### CsHgF3 (cubic perovskite): adjusting the pressure to match a given minimum direct gap

In this exercise we ask at which pressure the minimum direct gap of CsHgF3 (cubic perovskite) reaches 3.08 eV, within 0.04 eV. We answer it with PBE calculations in GPAW 26.7.0. All crystal structures were first relaxed with r2SCAN, and the calculations were then done on those structures. Only the settings 0, 2.5, 5 and 10 GPa are open to us, so we work with these.

Run one is at 0 GPa and yields 2.86 eV. We began at one end of the range and got a value below the target. The search can only continue in one direction now. Trying 5 GPa gives 3.29 eV. From the last two results, a straight line suggests about 2.6 GPa. So we try 2.5 GPa, the nearest available setting. The result is 3.09 eV. This is within the tolerance, so the search ends here.

For reference, here are all the runs from this exercise, in the order they were carried out.

| pressure (GPa) | minimum direct gap (eV) |
|---|---|
| 0 | 2.86 |
| 5 | 3.29 |
| 2.5 | 3.09 |